Locating a prescribed maximum zone-centre phonon frequency without LO shift within crystals of three elements

This search runs through 9 crystals of three elements one at a time, calculating the maximum zone-centre phonon frequency without LO shift with MACE-MPA-0 in MACE 0.3.16, until one gives 486 cm⁻¹ within 10 cm⁻¹. Each candidate has a volume per atom from earlier calculations. These are listed below.

```
candidate,volume per atom (Å³)
CuAgSn8 (C222),25.523
MgHg4S5 (R3m),26.319
MgNiO2 (Fd-3m),9.672
Y2MgSe4 (spinel),28.786
Hf2Ta3N5 (Amm2),11.212
FeCoNi2 (Pmm2),11.210
InAu2Sb (P2_1/m),23.049
Ni6Sn2C (P-62m),12.436
TaMn4Al8 (I4/mmm),14.037
```

Previous results on crystals of three elements indicate that the maximum zone-centre phonon frequency without LO shift is mostly lower when the volume per atom is larger. This trend directs the search.

The first candidate is MgNiO2. Its maximum zone-centre phonon frequency without LO shift comes out as 516 cm⁻¹.

Above target, so the next candidate is Hf2Ta3N5, with a larger volume per atom of 11.212 Å³. It gives 482 cm⁻¹.

The search ends with this crystal.